The search covers 8 crystals of space group P31m that contain nitrogen. The goal is a density of 9.21 g/cm³ within 0.10 g/cm³, calculated for each candidate in turn with r2SCAN in GPAW. The table gives the mean atomic mass, already known, for every candidate.

| candidate | mean atomic mass (u) |
|---|---|
| YIn5N6 | 62.25 |
| TaNb5C3N3 | 60.29 |
| Al6As3PN2 | 37.14 |
| AlGa5N6 | 38.30 |
| Al5GaN6 | 24.06 |
| AlIn5N6 | 57.09 |
| Al6As3P2N | 38.55 |
| TaNb2Cr3N6 | 50.57 |

Earlier results for crystals of space group P31m that contain nitrogen show that a higher mean atomic mass mostly goes with a higher density. We use this to choose the next candidate.

1. The search begins with Al5GaN6. The calculation yields a density of 3.75 g/cm³.
2. That is too low, so the next candidate has a higher mean atomic mass: TaNb5C3N3, with 60.29 u. It gives 9.21 g/cm³.

The value is close enough to 9.21 g/cm³, so this crystal is the answer.